Screening crystals that contain aluminium for a target band gap

This search aimed to find, among 10 crystals that contain aluminium, one whose band gap came within 0.10 eV of 1.19 eV. Each candidate was calculated in turn with r2SCAN+D3(BJ) using GPAW. The structures used here had previously been relaxed with PBE. The following table lists the known mean atomic mass of each candidate.

```
candidate             mean atomic mass (u)
Al3Ga3Sb3AsP2 (P31m)                 66.02
Ba3Al3SiGe2 (R32)                    74.03
Al3GaAs2P2 (Fmm2)                    45.31
AlGaIn2S6 (P-6m2)                    51.87
AlGa4P5 (Imm2)                       46.07
AlP (zinc blende)                    28.98
InAlN2 (P3m1)                        42.45
AlBSbAs (Pmm2)                       58.62
AlGaIn2O6 (R3)                       42.23
AlGa3O6 (Cm)                         33.21
```

Among crystals that contain aluminium, earlier results had shown that a higher mean atomic mass was mostly accompanied by a smaller band gap. I used this to choose the next candidate.

The calculation for Al3Ga3Sb3AsP2, the first candidate, gave 0.61 eV. As the result lay below the target, AlBSbAs was taken next for its lower mean atomic mass of 58.62 u, and it gave 0.00 eV. With AlBSbAs, the value moved further from the target, against expectation. This indicated that other factors besides the mean atomic mass played a part, and the search continued. As the result lay below the target, InAlN2 was taken next for its lower mean atomic mass of 42.45 u, and it gave 1.26 eV. It was thus the crystal the search had aimed at, and no further candidates were examined.